Which of the crystals of space group Cmmm that contain molybdenum reaches the wanted Debye temperature?

Among 12 crystals of space group Cmmm that contain molybdenum, we look for a Debye temperature of 357.12 K, within 10.00 K. One candidate at a time, PET-OMAD-S calculations in UPET 0.3.1 give the Debye temperature.

The following table gives the volume per atom of the candidates, taken from earlier calculations.

```
candidate  volume per atom (Å³)
AlMo                     14.889
NbMo3                    15.813
W2MoS6O3                 22.512
NbWMo2                   15.915
TiMoS4                   18.326
TaNbMo2                  16.335
WMo2O9                   14.965
NbMo                     16.313
TaMo                     16.359
VMo                      14.111
W2MoSe9                  31.421
WMoSi2Ge2                14.099
```

Among crystals of space group Cmmm that contain molybdenum, a larger volume per atom mostly goes with a lower Debye temperature, according to earlier results. This guides which candidate we try.

Our first calculation, for TaMo, yields 275.99 K. The value falls short, and WMoSi2Ge2 (volume per atom 14.099 Å³, which is smaller) comes next, giving 538.25 K. A straight line through the last two results puts the target at a volume per atom of about 15.660 Å³. Of the crystals left, NbMo3 comes nearest, with 15.813 Å³. It gives 376.88 K. From the last two points, a straight line gave about 16.023 Å³ for the volume per atom at the target. NbWMo2, with 15.915 Å³, was nearest among those left and gave 352.14 K. The search therefore ends with this crystal as the one we are looking for.